Progress report: biaxial strain in the (0001) plane and the maximum zone-centre phonon frequency without LO shift of BiSbTeSe2 (R3m)

The question for BiSbTeSe2 (R3m) is at which biaxial strain in the (0001) plane its maximum zone-centre phonon frequency without LO shift reaches 176.87 cm⁻¹, within 0.70 cm⁻¹. I am answering it with LDA calculations in CP2K. I have set up calculations at -1.2, 0, +1.2 and +2.4 % only. Settings between these values are not possible.

My first calculation was at 0 %. The result is 180.99 cm⁻¹. This is too high. One run does not tell me which direction to go, so I made a second run at +1.2 %, which gives 176.62 cm⁻¹. This is within the tolerance, so I stopped the search after two runs. Interpolated between my runs, a value of exactly 176.87 cm⁻¹ corresponds to roughly +1.13 %.